**Volume per atom of Si4GeC5 (I-4m2) as a function of biaxial strain in the (001) plane**

At what biaxial strain in the (001) plane does the volume per atom of Si4GeC5 (I-4m2) reach 10.99 Å³, within 0.02 Å³? Calculations with PBE in Quantum ESPRESSO are used to answer this. The available settings are limited to 0, +0.8, +1.6 and +2.4 %.

We start at 0 %, which gives 10.81 Å³. Given that stretching a crystal usually gives it more volume and that the present value is too low, the next run uses +1.6 %. Its result is 11.04 Å³.

Since the results at 0 % and +1.6 % bracket the target, a run at +0.8 % follows. It gives 10.93 Å³. The search ends without a match. Settings +0.8 % and +1.6 % are neighbours and bracket 10.99 Å³, yet both results fall outside the tolerance. The nearest result is 11.04 Å³, from +1.6 %, and a straight line between the two gives the target at roughly +1.24 %.

The complete sequence of runs described above is given in the following table.

```
strain (%)  volume per atom (Å³)
0                          10.81
1.6                        11.04
0.8                        10.93
```